### SiO2 (P3_121): the biaxial strain in the (0001) plane that gives a chosen density

For SiO2 (P3_121), the biaxial strain in the (0001) plane is sought at which the density equals 2.709 g/cm³ to within 0.008 g/cm³. The runs use non-SCC DFTB in DFTB+ 25.1. Calculations can be done at -3, -2, -1 and 0 % and at no other setting.

At -3 %, the first run gives 2.867 g/cm³. It is known that stretching a crystal usually lowers its density. With the current value too high, the search continues at -2 %, which yields 2.812 g/cm³.

The last two runs, joined by a straight line, point to about -0.1 %. At 0 %, the nearest setting available, the result is 2.705 g/cm³. That meets the target: at 0 % the value is 2.705 g/cm³, after three runs.